The question is at which strain along [110] under uniaxial stress the band gap of GaInN2 (P-4m2) reaches 0.20 eV, within 0.01 eV. I answered it with PBE+D4 calculations in VASP 6.6.1. Settings other than 0, +1, +2 and +3 % cannot be run.

I started at 0 %, which gives 0.30 eV.

With the first run at the limit of the range giving a value that was too high, every remaining setting lies on one side of it. Next in line was +2 %, which gave 0.24 eV.

The last two runs give a linear estimate of about +3.3 %. The next run is at +3 %, the nearest setting, and gives 0.21 eV.

That is within the tolerance of the target, so the search ends here.